The question was which of 11 crystals that contain oxygen has a transverse speed of sound of 2.85 km/s, within 0.06 km/s. I calculated the transverse speed of sound one candidate at a time with PBE in VASP.

The table below collects the volume per atom of the candidates from earlier calculations.

| candidate | structure | volume per atom (Å³) |
|---|---|---|
| NaLaO2 | I4_1/amd | 16.7 |
| Sr2HfGeO6 | Fm-3m | 12.7 |
| Zr3GeO8 | Pmmm | 12.4 |
| ZrHf3O8 | Immm | 12.8 |
| K2BiSbO6 | R3 | 17.0 |
| VO2 | rutile | 10.0 |
| SnO2 | rutile | 12.6 |
| MgZnSiGeO6 | R3 | 9.7 |
| SnO2 | I4_1/amd | 14.2 |
| Ba2LaNbO6 | Fm-3m | 16.7 |
| AlBiO3 | cubic perovskite | 10.9 |

For crystals that contain oxygen, previous results suggest that the volume per atom and the transverse speed of sound mostly move in opposite directions. Candidates with a larger volume per atom should therefore have a lower transverse speed of sound, and I chose on that basis.

Starting with K2BiSbO6, I got a transverse speed of sound of 2.33 km/s. That is too low, so the next candidate needed a smaller volume per atom: SnO2 (I4_1/amd), with 14.2 Å³. It gave 2.87 km/s. That puts it within the tolerance, so I stopped the search with this crystal.